The aim was to find the strain along [11-20] under uniaxial stress that brings the volume per atom of Ba2SrTi3O9 (P-3m1) to 12.633 Å³, within 0.010 Å³. I calculated it with PBE in VASP 6.6.1. Only the settings -3, -2, -1 and 0 % are open to calculation here.

The first run, at -2 %, gives 12.697 Å³. So far the value is too high. Since stretching a crystal usually gives it more volume, I moved to -3 %, which gives 12.630 Å³. That result lies close enough to the target of 12.633 Å³, and the search stops after two runs.